### Which of the films with (010) faces has the electron affinity I was after

Here the goal is an electron affinity of 2.92 eV, to within 0.07 eV, among 14 films with (010) faces. I did the calculations one by one with HSE06@PBE in GPAW. All geometries had been relaxed with PBE before I ran these calculations.

Earlier calculations give the band gap of each candidate, listed in the table below.

```
candidate            crystal structure                     film  band gap (eV)
Zn2SeS(010)                     Pmc2_1                   20.5 Å           2.58
K6Au6Ge3Te4Se8(010)                  –  10 Å, Te at the surface           2.01
HfO2(010)                       Pca2_1                   15.1 Å           5.30
CaMgF4(010)                       Cmmm                    3.6 Å           6.02
Ga3AlN4(010)                        Cm                    4.8 Å           2.55
CaMgC4(010)                         Cm                    3.7 Å           4.67
Si2N2O(010)                     Cmc2_1                    8.3 Å           4.42
ZnGeN2(010)                     Pna2_1                    9.7 Å           2.81
SiO2(010)                           Cc                   13.2 Å           3.50
Al3AsP2(010)                      Imm2                   17.8 Å           1.68
BaAg2SnSe4(010)                   I222                    7.7 Å           2.44
BeCd2Se2S(010)                    Imm2                    6.1 Å           2.17
CaF2(010)                         Pnma                    7.3 Å           8.65
GeSn2Te2Se(010)                 P2_1/m                    4.3 Å           1.26
```

Among films with (010) faces, a larger band gap has mostly gone with a smaller electron affinity in earlier results. I relied on that when picking candidates.

The first run, on ZnGeN2(010), gives 4.14 eV. This is too high, so a crystal with a larger band gap is next: CaMgF4(010), with 6.02 eV. It gives 2.58 eV. A straight line through the last two results puts the target at a band gap of about 5.32 eV. Of the candidates left, HfO2(010) comes nearest with 5.30 eV, and it gives 2.94 eV. So this is the crystal I was looking for.